Searching crystals of space group Pmmm for a given maximum atomic spin moment

Which of 8 crystals of space group Pmmm has a maximum atomic spin moment of 3.49 μB, within 0.10 μB? I calculate the maximum atomic spin moment with PBEsol in the unnamed code, one candidate at a time.

Here is the density of states near the Fermi level of each candidate, as known from previous calculations.

| candidate | DOS within 0.2 eV of the Fermi level (states/eV per atom) |
|---|---|
| MnAlNiRh | 0.39 |
| AlCoNiIr | 1.24 |
| MnInNiRh | 0.41 |
| ScCrH2 | 0.43 |
| Ni3Pd | 1.63 |
| Fe2Ni3Ru3 | 1.09 |
| Hf3VN4 | 0.42 |
| MnGaNiRh | 0.41 |

Earlier results for crystals of space group Pmmm show that those with a higher density of states near the Fermi level mostly have a smaller maximum atomic spin moment. I use this to choose the next candidate. Starting with ScCrH2, I find 1.71 μB. Too low. The next candidate should have a lower density of states near the Fermi level, so I pick MnAlNiRh (0.39 states/eV per atom), which gives 3.50 μB. With this result I have found the crystal I was looking for.